### Adjustment of share of Se replaced by S to reach a target density in MgZn2CdSe4 (Cm)

The question considered here is the share of Se replaced by S at which MgZn2CdSe4 (Cm) attains a density of 4.617 g/cm³, with a tolerance of 0.050 g/cm³. Calculations with LDA, carried out in CP2K, are used to answer it. Calculations are available only at 0, 25, 50, 75 and 100 %.

Initially, a run is made at 75 %. It returns 4.227 g/cm³. The value is too low, and one run alone does not indicate the direction of change. A second run at 100 % is therefore made, giving 3.918 g/cm³. A linear estimate from the last two runs places the target at about 43 %. The run is made at 50 %, the nearest available setting, and gives 4.501 g/cm³. The target has not yet been reached, although the last step went the right way. The next calculation is carried out beyond the previous setting, at 25 %, giving 4.761 g/cm³. No available setting meets the target. The results for the adjacent settings 25 % and 50 % bracket 4.617 g/cm³, yet both fall outside the tolerance. The nearest result is that of 50 %, namely 4.501 g/cm³, and a straight line between the two results reaches the target at roughly 39 %.